# Density of Si3Ge3N8 (P-6) as a function of biaxial strain in the (0001) plane

Calculations with PBEsol in VASP were used to find the biaxial strain in the (0001) plane that brings the density of Si3Ge3N8 (P-6) to 4.38 g/cm³ within 0.01 g/cm³. The computed settings are restricted to -1.6, -0.8, 0, +0.8 and +1.6 %.

Starting at 0 %, the calculation gives 4.32 g/cm³. The result is too low. The side of the next step is fixed by the fact that stretching a crystal usually lowers its density, and the run at -0.8 % gave 4.38 g/cm³. This value lies within the tolerance of the target, and the search stops here.